This search targets a band gap of 0.661 eV (within 0.020 eV) for Ge3Sn5O8 (P4mm) by varying the biaxial strain in the (001) plane. All runs use rev-vdW-DF2 in VASP 6.6.1. I could only run calculations at -2.4, -1.2, 0, +1.2 and +2.4 %, so the answer is restricted to these settings.

I start at -2.4 % and obtain 0.315 eV.

I began at an extreme of the setting range and obtained a value below the target. That left settings on one side only, and I continued with 0 %, which yielded 0.551 eV.

A linear estimate from the last two points gives about +1.1 %. I therefore run at +1.2 %, the nearest available setting, and get 0.672 eV.

This matches the target of 0.661 eV within the tolerance, so I stopped the search after three runs.